Question: which biaxial strain in the (0001) plane gives LiNbO3 (R-3c) a volume per atom of 11.36 Å³, to within 0.01 Å³? Runs with SevenNet 0.13.0 at the SevenNet-0 level settle it. The calculations are limited to 0, +0.5, +1 and +1.5 %.

First result: 11.22 Å³, at +0.5 %.

The current value is too low. Stretching a crystal usually gives it more volume, so +1 % is the next choice, and it gives 11.29 Å³.

A straight line through the last two runs reaches the target near +1.50 %. The nearest available setting, +1.5 %, gives 11.36 Å³.

This lies close enough to the target of 11.36 Å³, and the search is complete after three runs.

All runs, in the order made:

| strain (%) | volume per atom (Å³) |
|---|---|
| 0.5 | 11.22 |
| 1 | 11.29 |
| 1.5 | 11.36 |